We want the biaxial strain in the (001) plane at which the mean nearest-neighbour distance of HfTiO4 (C2/m) comes to 1.9158 Å, give or take 0.0020 Å, and we are finding it with PBEsol in the unnamed plane-wave code. Only 0, +1.5, +3 and +4.5 % are open to us as settings for the runs.

First up is the run at +3 %, which gives 1.9279 Å.

Our current value is too high, and stretching a crystal usually moves its atoms apart. That tells us which side to search, so the next setting was +1.5 %, giving 1.9163 Å. That is within the tolerance, so the search ends here after two runs.